Among 12 crystals that contain molybdenum, I looked for one with a minimum direct gap of 6.75 eV, within 0.20 eV. I calculated the minimum direct gap with GLLB-SC in GPAW 26.7.0, one candidate at a time. I took the crystal structures as relaxed with PBE and did not relax them again. I already had the mean atomic mass of each candidate. The list follows.

| candidate | mean atomic mass (u) |
|---|---|
| MoSBr (F-43m) | 69 |
| WMoO6 (P4/mmm) | 47 |
| WMoO6 (P4mm) | 47 |
| MoTe3O12 (R-3) | 42 |
| MgMoPb2O6 (I4/m) | 63 |
| Ca2WMoO8 (C2) | 41 |
| WMo2TeO12 (I4mm) | 43 |
| HfMoO5 (Pm) | 51 |
| WMoO6 (Amm2) | 47 |
| CaMoO4 (I4_1/a) | 33 |
| MoTeBr (F-43m) | 101 |
| Na2MoO4 (spinel) | 29 |

Among crystals that contain molybdenum, the earlier calculations mostly pair a higher mean atomic mass with a smaller minimum direct gap. I applied this rule only to crystals that contain molybdenum when choosing the next candidate.

1. First I calculated CaMoO4 and got 5.47 eV.
2. The value lies below the target, so I went on to Na2MoO4, whose mean atomic mass is lower (29 u). It gave 6.71 eV.

Since this result is within the tolerance, I stopped here. This is the crystal the search was for.